At what strain along [001] under uniaxial stress does the uniaxial stress of Mg2CdPI2Cl (P4/mmm) reach 0.73 GPa, within 0.20 GPa? We answer this with PET-OMAD-S calculations in UPET. Only -2, -1, +1 and +2 % can be used as settings for the runs.

At +2 % the result is 1.47 GPa. So far the result is too high, and more stretching needs more tensile stress. That points to -1 %, which gives -0.92 GPa. The last two points, joined by a straight line, meet the target at about +1.1 %. We used +1 %, the nearest setting, which gives 0.81 GPa. That is within the tolerance of the target, so the search stops here.